**Finding the strain along [001] under uniaxial stress that gives Cs2SrV4O12 (P4/mmm) a chosen effective hole mass**

We want the strain along [001] under uniaxial stress at which Cs2SrV4O12 (P4/mmm) has an effective hole mass of 2.779 mₑ, give or take 0.040 mₑ, and find it with PBEsol in VASP. We can run calculations at -3, -1.5, 0, +1.5 and +3 % and at no other settings.

A first calculation at 0 % yields 2.703 mₑ. That is too low, and a single run does not show which way to go, so a second run is made at +1.5 %. It gives 2.903 mₑ. The target of 2.779 mₑ sits between the values for the adjacent settings 0 % and +1.5 %, and neither lies within the tolerance. The search therefore stops with no setting found. The best of the two is 0 %, at 2.703 mₑ, and linear interpolation suggests the target would be reached at about +0.6 %.